The question here is at which biaxial strain in the (100) plane the band gap of W2SeS3 (Cm) reaches 0.94 eV, within 0.01 eV. Calculations with PBE+D3(BJ) in the unnamed code are used to answer it. Calculations are available only at the following settings: -2, -1, 0, +1 and +2 %.

Starting at +2 %, the result is 0.75 eV. The opening run was placed at the edge of the range of settings. Its result fell short of the target, which leaves only the settings on one side to explore. Moving to 0 % gives 0.87 eV. Following a straight line through the previous two results leads to about −1.2 %, so the next run is at −1 %. It gives 0.90 eV. A straight line through the last two runs reaches the target at about −2.3 %. The nearest available setting is −2 %, which gives 0.93 eV. Since this agrees with 0.94 eV within the tolerance, the search is complete after four runs.